The question is which share of Ge replaced by Si gives Pt2Ge (P-62m) a lattice parameter a of 6.60 Å, to within 0.01 Å, and it is answered by PBE calculations in VASP 6.6.1. Calculations are available only at 0, 33.3, 66.7 and 100 %, so the answer has to be chosen from among these settings.

The first run, at 100 %, gives 6.53 Å. We started at one end of the available settings, and the value there is too low. Only the settings on the opposite side can help, so the next run uses 66.7 % and yields 6.60 Å. With this result inside the tolerance, the search is finished.